This brief searches 12 crystals that contain strontium for one whose formation energy is −2.94 eV/atom, to within 0.09 eV/atom. Each candidate is calculated in turn with SevenNet-0, using SevenNet 0.13.0. The mean nearest-neighbour distance of each candidate is known from earlier calculations and is listed below.

| candidate | structure | mean nearest-neighbour distance (Å) |
|---|---|---|
| Sr2ScBiO6 | Imm2 | 2.20 |
| KSrCO3F | P-6m2 | 1.85 |
| SrY2B2O7 | R32 | 1.65 |
| SrZnSn2O6 | P4/mmm | 2.19 |
| SrRuO3 | Cmcm | 2.13 |
| SrFePt | Imma | 2.78 |
| BaSr3Zr2O8 | Amm2 | 2.21 |
| SrCaCdPt2 | Imm2 | 2.87 |
| SrPb3O4 | Pm-3m | 2.63 |
| Sr2HfTaO6 | P4/mmm | 2.21 |
| SrLiLaTi3O9 | P3m1 | 2.00 |
| BaSrZr2S6 | P-6m2 | 2.74 |

For crystals that contain strontium, earlier results suggest that the mean nearest-neighbour distance and the formation energy tend to rise together. Candidates with a larger mean nearest-neighbour distance are therefore expected to have a higher formation energy.

1. The search begins with SrFePt. Its formation energy is −0.22 eV/atom.
2. This is too high, so a crystal with a smaller mean nearest-neighbour distance is tried next: SrY2B2O7, whose mean nearest-neighbour distance is 1.65 Å. It gives −2.98 eV/atom.

This crystal meets the target within the tolerance, which ends the search after two runs.